## Search of crystals of space group P6/mmm that contain carbon for a given density of states near the Fermi level

This search looks for a crystal among 10 crystals of space group P6/mmm that contain carbon whose density of states near the Fermi level comes to 0.25 states/eV per atom, to within 0.01 states/eV per atom. Each is calculated in turn with PBE in GPAW.

Available beforehand: mean atomic mass for every candidate.

\begin{tabular}{lr}
\hline
candidate & mean atomic mass (u) \\
\hline
AlC6 & 14.15 \\
YZn3C2 & 51.51 \\
InC6 & 26.70 \\
ScC2 & 22.99 \\
MgC6 & 13.77 \\
SnC6 & 27.25 \\
LiC6 & 11.29 \\
HfC2 & 67.50 \\
NbC2 & 38.98 \\
GaC6 & 20.26 \\
\hline
\end{tabular}

Guide for the selection: in earlier results for crystals of space group P6/mmm that contain carbon, mean atomic masses and densities of states near the Fermi level mostly rise together.

Starting with MgC6, the density of states near the Fermi level comes out as 0.09 states/eV per atom. The result is below target, so NbC2, with a higher mean atomic mass of 38.98 u, is next. It gives 0.46 states/eV per atom. A straight line through the last two results puts the target at a mean atomic mass of about 24.67 u. Closest remaining: ScC2 (22.99 u), giving 0.35 states/eV per atom. The result is above target, so AlC6, with a lower mean atomic mass of 14.15 u, is next. It gives 0.25 states/eV per atom. The result is close enough to 0.25 states/eV per atom, so this crystal is the one. Search finished.